Finding a target band gap within sheets that contain iodine

Task: among 11 sheets that contain iodine, find one with a band gap of 1.98 eV, within 0.10 eV. The band gap is calculated one candidate at a time with PBE+D3(BJ) in CP2K.

Known from earlier calculations, the mean nearest-neighbour distance values of the candidates are as follows.

| candidate | form | mean nearest-neighbour distance (Å) |
|---|---|---|
| LaIO | single layer | 2.7637 |
| Sr2CuI2O2 | single layer | 2.5713 |
| MgI2 | single layer | 2.9495 |
| LiIO4 | single layer | 1.8838 |
| AsI3 | 2 layers | 2.8819 |
| SbI3 | single layer | 3.0656 |
| HgI2 | 3 layers | 2.8548 |
| ZnAl2P2I2 | 2 layers | 2.4156 |
| BiI3 | single layer | 3.1198 |
| CdI2 | 3 layers | 3.0176 |
| SnPbI4 | single layer | 3.2277 |

Earlier results for sheets that contain iodine show that a larger mean nearest-neighbour distance mostly goes with a larger band gap. This guides the choice.

1. The first candidate is CdI2. Its band gap comes out as 2.56 eV.
2. Above target, so HgI2 is chosen for its smaller mean nearest-neighbour distance of 2.8548 Å. It yields 1.30 eV.
3. Linear estimate from the last two results: a mean nearest-neighbour distance near 2.9427 Å. Of the remaining candidates, MgI2, at 2.9495 Å, comes nearest. Result: 3.63 eV.
4. Joining the last two results by a straight line points to a mean nearest-neighbour distance of roughly 2.8824 Å. AsI3 lies nearest with 2.8819 Å and yields 2.05 eV.

Done in four runs: this crystal is the one that was looked for.